The aim of this search is a volume per atom of 27.5 Å³ within 0.8 Å³ among 12 crystals with the rock-salt structure. The volume per atom of each candidate was calculated individually with revTPSS in VASP 6.6.1.

For all candidates, the mean atomic mass is known beforehand. The values are listed below.

```
candidate  mean atomic mass (u)
SrO                        51.8
InSb                      118.3
RbBr                       82.7
PbTe                      167.4
SnSe                       98.8
LaN                        76.5
PbS                       119.6
PbSe                      143.1
ZnO                        40.7
LuBi                      192.0
YN                         51.5
BaS                        84.7
```

Earlier results for crystals with the rock-salt structure show that those with a higher mean atomic mass mostly have a larger volume per atom. I used this to guide the choice of the next candidate.

Starting with YN, I obtain 14.7 Å³. Since the result falls short of the target, the next candidate has a higher mean atomic mass. I took InSb (118.3 u) and obtained 27.5 Å³. The calculation for InSb gives 27.5 Å³, which meets the target of 27.5 Å³.